## Search among crystals that contain barium for a given band gap

The task is to find, among 10 crystals that contain barium, one whose band gap is 2.2 eV within 0.2 eV. Calculations use PBE+D3 in GPAW 26.7.0, one crystal at a time. The mean nearest-neighbour distance of each candidate, known from earlier calculations:

```
candidate,structure,mean nearest-neighbour distance (Å)
BaSi,Cmcm,2.93
BaSn,Cmcm,3.31
CsBaI3,cubic perovskite,3.61
BaGe,Cmcm,3.04
BaLiGaP2,I-4m2,2.65
BaHg,CsCl type,3.59
BaSrF4,P4/mmm,2.58
BaSrCl2F2,Imma,2.75
BaClF,P4/nmm,2.85
BaS,NiAs type,3.21
```

Earlier results show a pattern for crystals that contain barium. Those with a larger mean nearest-neighbour distance mostly have a smaller band gap, which guides the next pick. The first candidate is BaHg. Its band gap comes out at 0.0 eV. That is too low, so a crystal with a smaller mean nearest-neighbour distance is next: BaS, at 3.21 Å. It gives 2.3 eV. This is the crystal the search was for, and no further candidate is checked.